The question here is at which share of Cd replaced by Mg the lattice parameter a of Cd2PbO4 (spinel) reaches 9.07 Å, within 0.03 Å. We answer it with LDA calculations in VASP. The available settings are 0, 25, 50, 75 and 100 %, and no others can be run.

The first result, at 0 %, is 9.26 Å. The first run already used the setting at one end of the range, and the result came out too high. That leaves only the settings on one side, so the next run uses 50 %, which gives 8.98 Å. A linear estimate based on the last two runs lands at about 34 %. The run at the nearest setting, 25 %, gives 9.13 Å. No setting hits the target here. 25 % and 50 % sit next to each other and their results bracket 9.07 Å, yet both miss the tolerance. The nearest one is 25 %, at 9.13 Å, and interpolating linearly between them puts the target at roughly 35 %.